Task: among 9 crystals of space group P-4m2, find one with a shear modulus of 25 GPa, within 1 GPa. Each candidate is calculated in turn with WC in GPAW. Earlier calculations provide the mean nearest-neighbour distance. The table shows it for each candidate.

| candidate | mean nearest-neighbour distance (Å) |
|---|---|
| AlInAs2 | 2.510 |
| Mg2SeS | 2.487 |
| Al2SbAs | 2.532 |
| In2AsP | 2.574 |
| GaAlSb2 | 2.653 |
| Si2GeSn | 2.473 |
| Si3Ge | 2.370 |
| GaBP2 | 2.112 |
| InAlSb2 | 2.707 |

We choose by mean nearest-neighbour distance. For crystals of space group P-4m2, a larger mean nearest-neighbour distance has mostly gone with a lower shear modulus.

The calculation for Al2SbAs comes first. It gives a shear modulus of 33 GPa. This is too high, so we need a larger mean nearest-neighbour distance. In2AsP has 2.574 Å. Its result is 29 GPa. A straight line through the last two results puts the target at a mean nearest-neighbour distance of about 2.616 Å. Of those left, GaAlSb2 comes nearest, with 2.653 Å. It gives 30 GPa. This is further from the target, not closer. So the mean nearest-neighbour distance is not the only factor. We go on with the search after GaAlSb2. Since the value is too high, the next candidate is InAlSb2, with a larger mean nearest-neighbour distance of 2.707 Å. Its result is 25 GPa. The result meets 25 GPa. This is the crystal we sought, found after four runs.